The aim here is to find the biaxial strain in the (0001) plane at which the density of Sc2Nb2CN3 (R-3m) reaches 6.203 g/cm³, within 0.010 g/cm³. This is done with calculations using PET-MAD-S 1.6 in UPET. It should be kept in mind that runs are possible only at -3, -2, -1 and 0 %.

At 0 %, the first calculation gives 6.045 g/cm³. Because stretching a crystal usually lowers its density, and the value at this point is too low, it makes sense to move to −2 %. This run gave 6.207 g/cm³. The result is within the tolerance, so the search is complete after two runs. Interpolation between the runs gives about −1.95 % as the setting for exactly 6.203 g/cm³.